The bulk modulus of crystals of space group Pm-3m and the search for a match

Among 13 crystals of space group Pm-3m, we look for one with a bulk modulus of 249.26 GPa, within 8.00 GPa. The bulk modulus is calculated for one candidate at a time with PET-MAD-S 1.6 in UPET 0.3.1.

Previous calculations have established the mean nearest-neighbour distance of every candidate. These values are collected in the following table.

```
candidate  mean nearest-neighbour distance (Å)
Y3MgN                                   2.6359
Hf3CdN4                                 2.2825
Th3YN4                                  2.5416
Li3TlSe3                                2.7780
SrCd3F8                                 2.3563
Al3InN4                                 2.1190
Li4Br3Cl                                2.6933
Ti3AlSi                                 2.4844
Mg3GaP                                  2.6208
Lu4Sb3P                                 2.9563
Ca3SnTe4                                3.1871
Cs3KCl4                                 3.4331
La3InC                                  2.8191
```

In earlier results for crystals of space group Pm-3m, the mean nearest-neighbour distance and the bulk modulus have mostly moved in opposite directions, so that a larger mean nearest-neighbour distance meant a lower bulk modulus. The search follows this trend.

1. For Li4Br3Cl, tried first, the bulk modulus is 29.32 GPa.
2. To bring the value up toward the target, we take Al3InN4, with a smaller mean nearest-neighbour distance of 2.1190 Å. Its result is 254.46 GPa.

That result lies within the tolerance, which makes this crystal the one being sought. The search ends after two runs.